I searched 12 elemental crystals for a bulk modulus of 32.66 GPa, allowing 7.00 GPa. The calculations were made with LAK in VASP, one candidate after another. For each candidate, the volume per atom has been calculated previously and is given in the following table.

| candidate | volume per atom (Å³) |
|---|---|
| Al (fcc) | 15.820 |
| Na (bcc) | 37.252 |
| Ru (fcc) | 14.136 |
| Nb (bcc) | 19.000 |
| Rh (fcc) | 14.499 |
| Au (fcc) | 19.253 |
| Ta (bcc) | 19.010 |
| Ge (diamond) | 24.293 |
| Pt (fcc) | 16.041 |
| Ni (fcc) | 11.156 |
| Si (diamond) | 20.361 |
| Ti (fcc) | 18.200 |

Among elemental crystals, a larger volume per atom has mostly gone together with a lower bulk modulus in earlier results, and this guided the search.

The search began with Ru, which gave 279.37 GPa. This value is too high. A larger volume per atom was called for, so I chose Na, at 37.252 Å³, which gave 15.70 GPa. The result being too low, the next candidate was Ge, which has a smaller volume per atom (24.293 Å³). It gave 63.03 GPa. I regret that the search ended without finding a crystal that meets the requirement. By the rule that guided it and by the results obtained, the volume per atom of the wanted crystal should fall between 24.293 Å³ and 37.252 Å³. No untried candidate lies in that interval. Of all the crystals computed, Na came closest, with 15.70 GPa.